### Determination of the biaxial strain in the (110) plane that yields a prescribed phonon-limited electron mobility at 300 K in BeO (zinc blende)

For BeO (zinc blende), the biaxial strain in the (110) plane giving a phonon-limited electron mobility at 300 K of 897.10 cm²/(V s) within 10.00 cm²/(V s) is searched for, using r2SCAN as implemented in VASP. For the mobility, the bands were fitted to HSE06 in VASP, and the electron–phonon couplings come from a GGA in Quantum ESPRESSO. The settings considered here are restricted to -1, 0, +1 and +2 %.

At 0 %, a value of 858.33 cm²/(V s) is obtained. This value is too low, and a single run does not show in which direction to proceed, so a second run is made at +1 %. It gives 794.68 cm²/(V s). A straight line through the last two runs reaches the target at about -0.6 %. The nearest available setting, -1 %, gives 894.61 cm²/(V s). The target is thus reached within the tolerance, and the search was completed after three runs.